Among 13 crystals of space group P2_1/m, one with a bulk modulus of 44.43 GPa, within 6.00 GPa, is sought. Calculations with MACE-MPA-0+D3(BJ) in MACE 0.3.16 are run one candidate at a time. For each candidate, earlier calculations provide the volume per atom. These values are given in the table.

```json
[
  {"candidate": "Ge2SnN4", "volume per atom (Å³)": 13.85},
  {"candidate": "CuSO3", "volume per atom (Å³)": 12.18},
  {"candidate": "BaCSIN", "volume per atom (Å³)": 27.12},
  {"candidate": "CdBiClO2", "volume per atom (Å³)": 19.08},
  {"candidate": "SiGeSnN4", "volume per atom (Å³)": 13.10},
  {"candidate": "BiSbTe2Se", "volume per atom (Å³)": 31.14},
  {"candidate": "Sb4Te3S3", "volume per atom (Å³)": 28.78},
  {"candidate": "ThS3", "volume per atom (Å³)": 24.34},
  {"candidate": "LuYO3", "volume per atom (Å³)": 13.01},
  {"candidate": "Hf2TeSe3", "volume per atom (Å³)": 25.55},
  {"candidate": "TiVO4", "volume per atom (Å³)": 16.74},
  {"candidate": "La2Si2O7", "volume per atom (Å³)": 14.75},
  {"candidate": "ScAlInN3", "volume per atom (Å³)": 10.73}
]
```

Earlier results for crystals of space group P2_1/m show a trend. Those with a larger volume per atom mostly have a lower bulk modulus. We use this to guide the choice.

First, SiGeSnN4 is calculated. The result is 168.76 GPa.

The result is above the target. The next choice is Hf2TeSe3, with a larger volume per atom of 25.55 Å³. It gives 27.49 GPa.

Joining the last two results by a straight line points to a volume per atom near 24.06 Å³. ThS3 is nearest among those left, with 24.34 Å³, and gives 45.44 GPa.

This is the crystal we were looking for. No more candidates are needed.